Among 13 films that contain oxygen, we seek one whose minimum direct gap is 3.990 eV, to within 0.100 eV. Each candidate is calculated in turn with PBE+D3(BJ), using CP2K. We begin from the values of mean nearest-neighbour distance found in earlier calculations, which are given for each candidate in the table.

| candidate | crystal structure | film | mean nearest-neighbour distance (Å) |
|---|---|---|---|
| AlInO3(100) | C2/m | 12.8 Å | 1.8545 |
| CeO2(111) | fluorite | 6.3 Å | 2.3421 |
| MgO(001) | rock salt | 4.2 Å | 2.1248 |
| Zn3SO2(100) | Imm2 | 5.2 Å | 1.9841 |
| In2O3(0001) | R-3c | 9.7 Å | 2.1087 |
| SiO2(110) | rutile | 5.9 Å | 1.7046 |
| GeO2(0001) | P3_121 | 11.6 Å | 1.7515 |
| Bi2TeO2(101) | I4/mmm | 11.3 Å | 2.4506 |
| LaBiSe2O(100) | P4/nmm | 8.2 Å | 2.5409 |
| NaLaO2(11-20) | R-3m | 7.2 Å | 2.2864 |
| SnO2(100) | rutile | 7.2 Å | 2.0597 |
| ZnO(10-10) | wurtzite | 11.2 Å | 1.9403 |
| AlGaO3(10-11) | R-3 | 8.1 Å | 1.8150 |

Earlier results for films that contain oxygen show that those with a larger mean nearest-neighbour distance mostly have a smaller minimum direct gap. This guides the choice of the next candidate.

The first calculation, for GeO2(0001), yields a minimum direct gap of 3.735 eV.

The result falls short of the target. We therefore turn to SiO2(110), whose mean nearest-neighbour distance is smaller at 1.7046 Å, and obtain 4.028 eV.

The result matches the target of 3.990 eV within the tolerance, so this is the crystal we were looking for.